This section determines, by r2SCAN calculations in VASP, the biaxial strain in the (11-20) plane that brings the mean nearest-neighbour distance of GaInAs2 (P3m1) to 2.518 Å within 0.002 Å. Only the settings -0.75, 0, +0.75 and +1.5 % can be computed.

A first calculation at 0 % returns 2.506 Å. The current result is too low, and stretching a crystal usually moves its atoms apart. The search therefore moves to +0.75 %. Result: 2.515 Å. Since the value approached the target without reaching it, the setting is moved further, to +1.5 %, giving 2.524 Å. No available setting meets the tolerance. The target 2.518 Å lies between the results for +0.75 % and +1.5 %, which are neighbouring settings, but neither result is close enough. The closer of the two is +0.75 %, with 2.515 Å. Linear interpolation between the two results reaches the target at about +1.00 %.